### Searching crystals with the zinc-blende structure for a wanted volume per atom

Among 11 crystals with the zinc-blende structure, we want one whose volume per atom is 35.1 Å³, within 1.0 Å³. The volume per atom comes from BLYP+D3(BJ) calculations in VASP, one crystal at a time.

For every candidate, the mean atomic mass is known in advance. Here it is.

| candidate | mean atomic mass (u) |
|---|---|
| GaN | 42 |
| MgO | 20 |
| InP | 73 |
| GaSb | 96 |
| CuI | 95 |
| InAs | 95 |
| SnTe | 123 |
| GaP | 50 |
| CdTe | 120 |
| NdTe | 136 |
| MgS | 28 |

We use a trend from earlier results. In crystals with the zinc-blende structure, a higher mean atomic mass usually comes with a larger volume per atom. The search begins with CuI, which gives 26.8 Å³. This is too low. So we pick a crystal with a higher mean atomic mass: SnTe, with 123 u. It gives 46.0 Å³. A linear estimate from the last two results gives a mean atomic mass of about 107 u. Among the crystals left, GaSb is nearest, at 96 u. It gives 28.9 Å³. The value is below the target. So the next crystal should have a higher mean atomic mass. CdTe has 120 u, and it gives 34.7 Å³. The search ends here, after four runs. This is the crystal we looked for.